At which biaxial strain in the (0001) plane does the in-plane stress of ZrTiN2 (P-6m2) come to 5.2 GPa, to within 1.0 GPa? This question is addressed through LDA calculations carried out in CP2K. The available settings are limited to -1.5, -0.75, +0.75 and +1.5 %, and calculations at intermediate values are not possible.

The initial run was made at −0.75 % and produced −4.9 GPa.

Because more stretching needs more tensile stress, a value that is too low indicates which side of the range to pursue. The run at +0.75 % was chosen on that basis and yields 4.8 GPa.

The result is within the tolerance, so no further runs are required.